# Matching a target estimated Vickers hardness across crystals that contain indium

Among 10 crystals that contain indium, we look for one with an estimated Vickers hardness of 3.7 GPa within 0.1 GPa. r2SCAN calculations in the unnamed plane-wave code handle one candidate after the other.

From earlier calculations, the bulk modulus of every candidate is known:

```
candidate           bulk modulus (GPa)
AlInAsP (P3m1)                    71.2
Ga2In5As7 (R3m)                   59.7
In2SbAs (Pmn2_1)                  49.4
In3AsN2 (I-4m2)                  100.5
Ga2In5N7 (R3m)                   150.1
In2SbAs (P-4m2)                   49.5
GaIn6Sb7 (R3)                     44.3
GaIn6As7 (R3)                     59.4
InSb (zinc blende)                43.5
In2BAsP2 (Cm)                     80.4
```

In earlier results, crystals that contain indium whose bulk modulus is higher mostly show an estimated Vickers hardness that is higher. The choice of candidates relies on this. We start with GaIn6As7, whose estimated Vickers hardness comes out as 4.7 GPa. Too high, so we choose InSb, whose bulk modulus is lower at 43.5 GPa. Its result is 3.4 GPa. A linear estimate through the last two results gives a bulk modulus of about 47.2 GPa for the target. In2SbAs (Pmn2_1), at 49.4 GPa, comes closest among those left and yields 3.7 GPa. This crystal meets the target, and the search ends.